## Finding a target band gap among crystals that contain yttrium

We are looking for a crystal among 12 crystals that contain yttrium whose band gap is 1.0 eV, give or take 0.1 eV. Each candidate is calculated separately with PBE in CP2K. Earlier calculations give the mean nearest-neighbour distance for each of the candidates, as listed below.

```
candidate    structure  mean nearest-neighbour distance (Å)
KYPt2Bi2          Pmm2                                 2.90
Y2ScInN4          R-3m                                 2.37
YN            P6_3/mmc                                 2.33
YNi2P2          I4/mmm                                 2.42
Y2VGaO7             Cm                                 1.86
LuYBiAs            R3m                                 2.96
YAl3N4            R-3m                                 2.13
LaYH2O4             Pm                                 1.65
YP         zinc blende                                 2.72
Y6MoO12            R-3                                 2.11
YScAl2N4          Cmmm                                 2.21
YScGaN3           Imm2                                 2.22
```

For crystals that contain yttrium, earlier results suggest that the mean nearest-neighbour distance and the band gap move in opposite directions: a larger mean nearest-neighbour distance mostly means a smaller band gap. The choice of candidate follows this rule.

For Y6MoO12, the first crystal we try, the result is 2.3 eV. The value is above the target, so we go to a larger mean nearest-neighbour distance. YNi2P2, with 2.42 Å, gives 0.0 eV. Fitting a straight line to the last two results gives a mean nearest-neighbour distance of about 2.29 Å. The best match left is YN (2.33 Å), which comes out at 0.7 eV. The last two results give a linear estimate of about 2.29 Å for the mean nearest-neighbour distance. Of the crystals still left, YScGaN3 is closest at 2.22 Å. Its result is 1.0 eV. This crystal meets the target of 1.0 eV within the tolerance, so we stop after four runs.